The density of Ta5P6 (P6_3/mcm) is to be brought to 9.791 g/cm³, within 0.010 g/cm³, by adjusting the biaxial strain in the (10-10) plane. Each run is a PBEsol calculation in VASP 6.6.1. Results can be obtained at 0, +0.75, +1.5 and +2.25 % and at no other setting.

Starting at 0 %, one obtains 10.088 g/cm³. The value so far is too high. Since stretching a crystal usually lowers its density, the next setting is +1.5 %, which gives 9.891 g/cm³.

Drawing a straight line through the two latest results gives roughly +2.26 %. The run is made at +2.25 %, the nearest available, and returns 9.794 g/cm³. This falls within the tolerance of the target, so the search ends.